## Selection from crystals of space group Amm2 by minimum optical phonon frequency

Which of 9 crystals of space group Amm2 has a minimum optical phonon frequency of 81.90 cm⁻¹, within 2.00 cm⁻¹? Candidates are calculated one after another with MACE-MPA-0 in MACE.

The bulk modulus of each candidate is known from earlier calculations and is listed below.

```
candidate	bulk modulus (GPa)
Li4Ru3MoP4	67
BaSrTa2O6	121
Co5IrW2	291
Mn5NiGeSn	77
Co3Pd2MoSi3	207
Ta3Nb3Zn4	160
SrHf2PbS6	53
Pd3PtSi4	161
Li2TaNbO6	64
```

In choosing among the candidates, use is made of the observation that, for crystals of space group Amm2, a higher bulk modulus mostly goes with a higher minimum optical phonon frequency.

First, Co3Pd2MoSi3 is calculated. Its minimum optical phonon frequency is 101.41 cm⁻¹.

Since the value is too high, Ta3Nb3Zn4 is calculated next for its lower bulk modulus of 160 GPa. The result is 47.25 cm⁻¹.

Since the value is too low, Pd3PtSi4 is calculated next for its higher bulk modulus of 161 GPa. The result is 82.01 cm⁻¹.

This matches 81.90 cm⁻¹ within the tolerance, so the search is concluded with this crystal.